We look for the strain along [0001] under uniaxial stress that gives NiPdSi (P-62m) a density of 8.331 g/cm³, within 0.005 g/cm³. Each run is a PET-OMat-S calculation in UPET 0.3.1. Pick the setting from this list: 0, +1.5, +3 and +4.5 %. Other values cannot be run.

First we calculate at 0 %. This gives 8.399 g/cm³. With +1.5 % we get 8.372 g/cm³. We chose this setting because the last value was too high and stretching a crystal usually lowers its density. Right direction, too small a step. We continue to +3 %. The result is 8.332 g/cm³. We are close enough to 8.331 g/cm³ now, so we stop. In total we made three runs.